Searching crystals of three elements for a given maximum zone-centre phonon frequency without LO shift

The aim is to find, among 13 crystals of three elements, one with a maximum zone-centre phonon frequency without LO shift of 487 cm⁻¹, within 10 cm⁻¹. Candidates are calculated one by one with optB88-vdW in SIESTA. Each candidate's bulk modulus is already known from earlier calculations, as listed below.

| candidate | structure | bulk modulus (GPa) |
|---|---|---|
| In2SbP | P3m1 | 44.30 |
| Sr2NF | R-3m | 62.94 |
| ZrHfN2 | P4/mmm | 252.08 |
| ZrSeS | P3m1 | 37.68 |
| TaPbO3 | cubic perovskite | 193.84 |
| HfGeN2 | P4/mmm | 185.93 |
| Ge3SnS4 | Pm | 24.89 |
| ZnAgPt2 | Pmmm | 159.01 |
| TaBiBr8 | P2/m | 19.99 |
| GeSeS | P2/m | 39.83 |
| SrZnO2 | P4/mmm | 103.71 |
| KHgCl3 | cubic perovskite | 33.71 |
| ZnSiN2 | R-3m | 216.00 |

In earlier results for crystals of three elements, bulk modulus and maximum zone-centre phonon frequency without LO shift mostly rise together. A candidate with a higher bulk modulus is therefore expected to have a higher maximum zone-centre phonon frequency without LO shift.

Starting with ZrSeS gives 302 cm⁻¹. The result falls short of the target, so a crystal with a higher bulk modulus follows. SrZnO2, with 103.71 GPa, gives 490 cm⁻¹. The result lies within the tolerance, so this is the crystal being sought.